The task is to identify which of 11 films that contain aluminium has an ionisation energy of 5.482 eV within 0.060 eV. Candidates are calculated one after another with HSE06, using the unnamed plane-wave code.

The candidates are listed below together with their band gap, taken from earlier calculations.

\begin{tabular}{lrrr}
\hline
candidate & crystal structure & film & band gap (eV) \\
\hline
AlAgHg2S4(100) & I-42m & 5.8 Å & 3.1 \\
AlCuO2(10-10) & P6\_3/mmc & 4.9 Å & 2.8 \\
ZnAlPS(11-20) & R3m & 9.6 Å & 2.6 \\
Sr3Al2O6(101) & I4/mmm & 3.7 Å & 4.0 \\
GaAlAs2(110) & I-42d & 18.0 Å & 1.5 \\
ZnAlNO(100) & Pca2\_1 & 8.2 Å & 3.1 \\
Al2CuAgTe4(100) & I-42m & 6.1 Å & 1.4 \\
Al2Ga3SbP4(11-20) & R3m & 5.9 Å & 0.7 \\
SrAlGaS4(100) & P4/nbm & 11.0 Å & 4.0 \\
AlCu2BS4(100) & I-4 & 7.6 Å & 2.1 \\
Mg2AlAgS4(100) & I-42m & 8.5 Å & 2.5 \\
\hline
\end{tabular}

Among films that contain aluminium, earlier results indicate that the ionisation energy is mostly higher where the band gap is larger. This trend was used in selecting candidates.

Starting with AlAgHg2S4(100), a value of 7.010 eV is obtained. As the value exceeds the target, a candidate with a smaller band gap is chosen, namely Al2Ga3SbP4(11-20) (0.7 eV), which yields 5.512 eV. This is within the tolerance of the target, 5.482 eV, and this crystal is therefore identified as the one sought. The search ended after two runs.